Solution: picking one of the crystals of space group I-42m that contain sulfur with a set density

Question: which of the 13 crystals of space group I-42m that contain sulfur reaches a density of 2.71 g/cm³, within 0.06 g/cm³? It is answered by calculating one candidate at a time with PBEsol in the unnamed code.

The mean atomic mass of each candidate is already known:

\begin{tabular}{lr}
\hline
candidate & mean atomic mass (u) \\
\hline
LiMg2InS4 & 37 \\
AlGaAg2S4 & 55 \\
Al2CuAgS4 & 44 \\
Mg2ZnHgS4 & 55 \\
MgCd3S4 & 61 \\
Mg2GaAgS4 & 44 \\
SrCu2SiS4 & 46 \\
MnCu2SnS4 & 54 \\
Zr2HfTiS8 & 55 \\
Zn4TeSe2S & 72 \\
CdCu2SnS4 & 61 \\
Mg2InAgS4 & 50 \\
SrLi2SnS4 & 44 \\
\hline
\end{tabular}

For crystals of space group I-42m that contain sulfur, earlier results suggest that a higher mean atomic mass mostly comes with a higher density. The candidates are picked with this in mind.

Candidate one, Mg2InAgS4, has a density of 3.58 g/cm³.

Since the value is too high, the search moves to a lower mean atomic mass. The choice is LiMg2InS4 (37 u), which gives 2.75 g/cm³.

That matches the target of 2.71 g/cm³, and the search stops after two runs.